# Adjusting share of Nd replaced by La to reach a chosen lattice parameter a in NdS (rock salt)

The aim of this search is to find the share of Nd replaced by La at which the lattice parameter a of NdS (rock salt) reaches 5.8091 Å, within 0.0070 Å. Each setting is checked by a calculation with PBEsol in the unnamed plane-wave code. The available settings are 0, 25, 50 and 100 %, and runs at any other setting are not possible.

The first run, at 0 %, gives 5.6755 Å. With the starting setting at the edge of what is available and its result below the target, the search can only proceed in one direction. It moves to 50 %, where the calculation returns 5.7472 Å. The linear estimate from the last two runs is about 93 %. Taking the nearest available setting, 100 %, the calculation gives 5.8059 Å. With this, the target of 5.8091 Å is met within the tolerance, and no further runs are needed.